At which strain along [0001] under uniaxial stress does the density of TiTa2C3 (P-3m1) come to 11.76 g/cm³, within 0.02 g/cm³? Calculations with PBEsol in VASP are used to answer this. Results can be obtained for -3, -1.5, 0, +1.5 and +3 %, and for no setting in between or beyond.

A first run at 0 % yields 11.60 g/cm³. So far the result is too low. It is known that stretching a crystal usually lowers its density. This points to -1.5 % as the next setting, and it gives 11.69 g/cm³. A linear estimate based on the last two runs gives roughly -2.7 %. The next run uses -3 %, nearest to that, and yields 11.77 g/cm³. The value falls inside the tolerance, which ends the search.

All runs are summarised below in order of execution.

```
strain (%)  density (g/cm³)
0                     11.60
-1.5                  11.69
-3                    11.77
```